Using VASP with revTPSS, we search for the biaxial strain in the (001) plane at which CsAuBr3 (I4/mmm) has a volume per atom of 35.1 Å³, to within 0.1 Å³. Runs can be done at -2.4, -1.6, -0.8 and 0 %, but not at any setting in between or beyond.

We start at -1.6 % and get 34.1 Å³. The value we have is too low, and we know that stretching a crystal usually gives it more volume. That points us to -0.8 %. This run gives 34.6 Å³.

From a straight line through the two latest results, the target should be reached at about 0.00 %. Running at 0 %, the nearest option, gives 35.1 Å³. This result is close enough, so no further runs are needed.